Suppose a longitudinal speed of sound of 8.34 km/s is required, within 0.09 km/s. Which of 12 crystals of space group Pm-3m that contain oxygen provides it? We calculate candidates one at a time, using LAMMPS with rigid-ion Morse.

The candidates, with their known mean atomic mass, are:

```
candidate    mean atomic mass (u)
Ba7CaSn8O24                    58
Sr3MgO4                        44
ZnNi3O4                        38
SrMg3O4                        28
Ba3MgO4                        63
MgNi3O4                        33
Mg3ZnO4                        25
Sr3ZnO4                        49
BaMg3O4                        34
Ca3ZnO4                        31
CaZn3O4                        38
MnZn3O4                        39
```

Since earlier results for crystals of space group Pm-3m that contain oxygen show that a higher mean atomic mass mostly comes with a lower longitudinal speed of sound, the mean atomic mass serves as a guide. Starting with CaZn3O4, the calculation gives a longitudinal speed of sound of 6.78 km/s. To bring the value up, the next candidate has a lower mean atomic mass: Mg3ZnO4 (25 u). It returns 8.35 km/s. So Mg3ZnO4 is the answer, with 8.35 km/s, found after two runs.